Target for SrCaAl2O6 (P4/mmm): a volume per atom of 10.376 Å³, within 0.030 Å³. I vary the pressure and calculate each setting with PET-OMat-S in UPET. The settings available to me are 0, 3, 6 and 9 GPa, and no others.

First run at 0 GPa: 10.948 Å³. The value so far is too high. Since pressure lowers the volume per atom, I moved to 6 GPa, which gives 10.557 Å³. Drawing a straight line through the last two results, I expect the target near 8.8 GPa. I run the closest setting, 9 GPa, and get 10.386 Å³. The result matches the target of 10.376 Å³ closely enough, so I end the search.